The task is to find the share of Ni replaced by Pt at which the density of NiO2 (P-3m1) reaches 10.72 g/cm³, within 0.30 g/cm³. Each run is a rev-vdW-DF2 calculation in VASP 6.6.1. Only the settings 0, 25, 50, 75 and 100 % are supported for runs.

The first run, at 0 %, gives 5.10 g/cm³. With the first run at an end of the range and its value too low, only one direction is left to explore. The workflow continues with 50 %: 8.09 g/cm³. The last two runs define a straight line that meets the target at about 94 %. The nearest possible setting, 100 %, yields 10.75 g/cm³. That lies within the tolerance, which ends the search.